Task: find the biaxial strain in the (111) plane at which ZnS (zinc blende) has a strain normal to the plane of 0.3 % (tolerance 0.1 %). Calculations are run with MS2 in GPAW. Calculations can be carried out at -1, -0.5, +0.5 and +1 % and at no other settings.

The search begins at +0.5 %, which gives −0.3 %. Result so far: too low. It is known that a crystal that is stretched in a plane usually gets thinner across it. Accordingly, −1 % was run next and gave 0.7 %. By a straight line through the two latest results, the target lies at about −0.40 %. The run at −0.5 %, nearest to it, gives 0.3 %. This meets the target of 0.3 % within the tolerance. No further runs were made.

The runs described above are tabulated below in order of execution.

| strain (%) | normal strain (%) |
|---|---|
| 0.5 | −0.3 |
| −1 | 0.7 |
| −0.5 | 0.3 |